We search 10 crystals that contain lead for a volume per atom of 13.8 Å³ within 0.7 Å³. The volume per atom of each candidate is calculated separately with PBE+D4 in the unnamed code.

The table gives the known mean atomic mass for every candidate.

| candidate | structure | mean atomic mass (u) |
|---|---|---|
| PbS | rock salt | 119.63 |
| Pd3PbC | Pm-3m | 107.69 |
| PbS | P1 | 119.63 |
| CsPbCl3 | cubic perovskite | 89.29 |
| PbTe | CsCl type | 167.40 |
| PbHNO4 | P1 | 40.89 |
| PbSe | Cmcm | 143.09 |
| PbS2 | R3m | 90.44 |
| PbTe | rock salt | 167.40 |
| PbF2 | fluorite | 81.73 |

The choice of candidates is guided by earlier results for crystals that contain lead. In these, the volume per atom is mostly larger when the mean atomic mass is higher. The search starts with Pd3PbC, which gives 15.3 Å³. Since the value is too high, PbS2 is taken next for its lower mean atomic mass of 90.44 u. The result is 22.9 Å³. The result for PbS2 moved away from the target, against the rule of thumb. The mean atomic mass is therefore not all that counts. Since the value is too high, PbHNO4 is taken next for its lower mean atomic mass of 40.89 u. The result is 14.0 Å³. This value is within the tolerance. The search ends with this crystal, after three runs.